## Cd2HgF6 (P-3m1): biaxial strain in the (0001) plane required for a target density

Calculations with MACE-MPA-0 in MACE 0.3.16 serve to find the biaxial strain in the (0001) plane at which the density of Cd2HgF6 (P-3m1) equals 6.88 g/cm³ within 0.01 g/cm³. Calculations are available only at -1.5, 0, +1.5 and +3 %.

At 0 %, the first run yields 6.95 g/cm³. The value so far is too high. Since stretching a crystal usually lowers its density, the next setting is +1.5 %, which gives 6.90 g/cm³. The last step went the right way but not far enough, so the next run is at +3 %. It gives 6.84 g/cm³. Between the neighbouring settings +1.5 % and +3 % the value passes through the target of 6.88 g/cm³, but neither result is within the tolerance. Of the two, +1.5 % comes closest, with 6.90 g/cm³. Interpolating linearly, the target would be reached near +2.0 %.